We wanted to find the biaxial strain in the (0001) plane at which the mean nearest-neighbour distance of Ga2GeTe4 (R-3m) came to 2.7789 Å, within 0.0020 Å, and answered this with LDA calculations in CP2K. Runs could be carried out only at 0, +0.8, +1.6 and +2.4 %, so the search was restricted to these settings.

The first run, at 0 %, gave 2.7696 Å. At this stage the value was too low. It is known that stretching a crystal usually moves its atoms apart. The search therefore continued with +0.8 %, and the result was 2.7796 Å. The value was within the tolerance of the target, which ended the search. Interpolating between the runs, exactly 2.7789 Å would have been reached at about +0.744 %.